Problem: among 14 crystals of space group R-3m, find one with a mean nearest-neighbour distance within 0.0400 Å of 2.4946 Å. Method: CHGNet 0.3.0, in the chgnet package, calculating one candidate after another.

For each candidate, the mean atomic mass is known in advance. It is listed here.

| candidate | mean atomic mass (u) |
|---|---|
| CuAg7O4 | 73.55 |
| B | 10.81 |
| LaNi3 | 78.75 |
| Sn3PbS4 | 86.45 |
| Al4CoNi3 | 42.87 |
| NaTiO2 | 25.71 |
| CoCu3Pd4O8 | 50.20 |
| Li2Ga4PtRh | 73.85 |
| TiBe3 | 18.73 |
| MnFe2Si | 48.68 |
| AlAgO2 | 41.71 |
| NiRu | 79.88 |
| Sn2SeS | 87.11 |
| Li3Fe3TeO8 | 29.60 |

For crystals of space group R-3m, earlier results suggest that the mean nearest-neighbour distance tends to be larger when the mean atomic mass is higher. We let this guide the search.

1. The first candidate is NaTiO2, and its mean nearest-neighbour distance comes out as 2.1509 Å.
2. This is too low, so we turn to a crystal with a higher mean atomic mass: CoCu3Pd4O8, with 50.20 u. It gives 1.9540 Å.
3. This goes against our rule of thumb: CoCu3Pd4O8 lies further from the target. Clearly the mean atomic mass does not decide everything, and the search goes on. We are below the target, so we move to Sn2SeS, with a higher mean atomic mass of 87.11 u. Its result is 2.9554 Å.
4. Drawing a straight line through the last two points, we expect the target near a mean atomic mass of 70.13 u. The closest remaining candidate is CuAg7O4, at 73.55 u, which yields 2.0378 Å.
5. The linear estimate from the last two results is a mean atomic mass of about 80.30 u. We take NiRu, whose mean atomic mass of 79.88 u is nearest, and obtain 2.5319 Å.

This crystal meets the requirement, and we stop here after five runs.